Here the question is which of 12 crystals that contain cadmium gives a minimum direct gap of 2.5 eV. A deviation of 0.1 eV is allowed. The minimum direct gap is calculated candidate by candidate, using HSE06@PBE in GPAW. A separate method was used for the structures. They were relaxed with r2SCAN first. The mean atomic mass is already available for all candidates. The table gives it.

```
candidate	structure	mean atomic mass (u)
Zn2CdHgTe2Se2	Cmm2	107.11
MgCd3S4	Pm	61.22
MgCdSe2	R-3m	73.66
K4CdP2	R-3m	47.25
Zn2Cd2TeSe3	Cm	90.01
Cd2TeS	Cm	96.12
Zn3CdTeSeS2	Cm	72.41
MgCd5SeS5	Cm	68.80
ZnCdTe2	R3m	108.25
CdPbTe2	I4/mcm	143.70
ZnCdSn4O10	Amm2	50.79
MgCdHgTe3	Imm2	120.02
```

Earlier results for crystals that contain cadmium show a trend. Those with a higher mean atomic mass mostly have a smaller minimum direct gap. This guides the choice.

MgCd5SeS5 is calculated first. The result is 2.1 eV. That is too low. So the next crystal should have a lower mean atomic mass. The choice is ZnCdSn4O10, with a mean atomic mass of 50.79 u. It gives 2.6 eV. The search ends here. This crystal is the one sought.